Finding the strain along [010] under uniaxial stress that gives Sc2In2P3F3 (C2) a chosen effective hole mass

This section finds the strain along [010] under uniaxial stress at which Sc2In2P3F3 (C2) has an effective hole mass of 1.19 mₑ, within 0.01 mₑ. The runs use PBEsol in VASP. The available runs are limited to -1.5, 0, +1.5 and +3 %.

At +1.5 %, the first run gives 1.21 mₑ. This lies above the target. To find the direction, a second run is made at 0 %. The result is 1.25 mₑ.

The direction was wrong. The next run is therefore at +3 %. It gives 1.19 mₑ. With 1.19 mₑ at +3 %, the target of 1.19 mₑ is reached.